Task: find the pressure at which the band gap of AlN (wurtzite) reaches 4.152 eV, within 0.010 eV. We answer this with PBEsol calculations in FLEUR. The available settings are 0, 1.5, 3, 4.5 and 6 GPa. No other values can be used.

The search starts at 3 GPa, with a result of 4.213 eV.
The result is above the target. To find the direction, we run at 4.5 GPa. This gives 4.271 eV.
We draw a straight line through the last two results. It meets the target at about 1.4 GPa. We run at 1.5 GPa, the closest setting we have, and get 4.155 eV.
The run at 1.5 GPa gives 4.155 eV. This is within the tolerance, so the search ends after three runs.

Here are all the runs, listed in the order in which they were done.

| pressure (GPa) | band gap (eV) |
|---|---|
| 3 | 4.213 |
| 4.5 | 4.271 |
| 1.5 | 4.155 |